Using UPET and PET-OMAD-S, the surface energy of 10 films with (11-20) faces is calculated one candidate at a time until a value of 0.748 J/m² within 0.050 J/m² is found.

The mean nearest-neighbour distance of each candidate is known from earlier calculations and is listed below.

```
candidate          crystal structure   film  mean nearest-neighbour distance (Å)
Pd2Ir2SiGe(11-20)               P3m1  8.2 Å                                 2.45
YAlO3(11-20)                    R-3c  5.3 Å                                 1.91
BaAgAs(11-20)               P6_3/mmc  9.1 Å                                 2.78
LiSbTe2(11-20)                  R-3m  4.3 Å                                 2.74
NbSiC2(11-20)                 P6_3mc  4.8 Å                                 1.88
CdSnSb2(11-20)                   R3m  9.4 Å                                 2.78
Sn2SbBr(11-20)                 P-6m2  8.5 Å                                 2.95
B2SbAs(11-20)                    R3m  7.1 Å                                 2.08
BaCuP(11-20)                P6_3/mmc  6.3 Å                                 2.56
GaHgSbTe(11-20)                  R3m  4.4 Å                                 2.64
```

Among films with (11-20) faces, a larger mean nearest-neighbour distance has mostly gone with a lower surface energy in earlier results. The choice of candidate is guided by this.

The surface energy of GaHgSbTe(11-20), taken first, comes out as 0.267 J/m².

A smaller mean nearest-neighbour distance is sought because the last value is too low. The candidate Pd2Ir2SiGe(11-20) (2.45 Å) is taken and gives 1.634 J/m².

A straight line through the last two results puts the target at a mean nearest-neighbour distance of about 2.57 Å. Of the remaining candidates, BaCuP(11-20) comes nearest (2.56 Å) and gives 0.771 J/m².

The target of 0.748 J/m² is met, so this is the crystal that was looked for.